Locating a target maximum gap near the Fermi level within point defects in crystals that contain gallium

From a set of 12 point defects in crystals that contain gallium, a crystal with a maximum gap near the Fermi level of 5.99 eV, within 0.10 eV, is to be found by successive HSE06 calculations with the unnamed plane-wave code. The following table lists the candidates together with their distance to the site's neighbours, taken from earlier calculations.

| candidate | crystal structure | defect | mean distance to neighbours (Å) |
|---|---|---|---|
| LaGaS2O | Pbcm | As-doped, cell of 40 atoms | 2.3375 |
| Ga2Te3 | I4_1md | As-doped, cell of 30 atoms | 2.4599 |
| GaN | rock salt | 12.5% Co | 2.0567 |
| GaHgSbTe | R3m | 25% Se | 2.6958 |
| YGaO3 | Pnma | Al-doped, cell of 40 atoms | 1.9296 |
| GaCuSe2 | I-42d | 10% Pt | 2.4926 |
| Ga2In5As5P2 | R3m | Ge-doped, cell of 42 atoms | 2.5511 |
| AlGaCu2S4 | I-42m | 25% Zn | 2.3532 |
| AgGaS2 | I-42d | Pb-doped, cell of 64 atoms | 2.6403 |
| Ga2TeS2 | I4_1md | Bi-doped, cell of 40 atoms | 2.7121 |
| GaCuTe2 | I-42d | 10% Ag | 2.7531 |
| Ga4GeO8 | C2/m | S-doped, cell of 39 atoms | 2.2824 |

Among point defects in crystals that contain gallium, a smaller maximum gap near the Fermi level has mostly been found together with a larger distance to the site's neighbours in earlier work. The selection is guided accordingly.

Calculation of the first candidate, Ge-doped Ga2In5As5P2, gives 0.36 eV.

A smaller distance to the site's neighbours is sought next because the value is too low, and Al-doped YGaO3, with a distance to the site's neighbours of 1.9296 Å, gives 6.04 eV.

This crystal is therefore the one sought, and the search was ended after two runs.